### The biaxial strain in the (001) plane at which Zr2SiSnO8 (I-4m2) reaches a target band gap

Calculations with PBEsol in SIESTA were used to find the biaxial strain in the (001) plane at which Zr2SiSnO8 (I-4m2) has a band gap of 3.35 eV, within 0.01 eV. The geometries come from an earlier relaxation with PBE. Calculations are available only at -1, 0, +1 and +2 %.

The starting point was +1 %, which gave 3.27 eV. The value was too low, but one run cannot show the direction. We therefore ran a second calculation at 0 % and obtained 3.31 eV. A linear estimate from the last two runs places the target near −1.0 %. We used the nearest available setting, −1 %, and obtained 3.35 eV. This lies within the tolerance of the target value. No further runs are needed.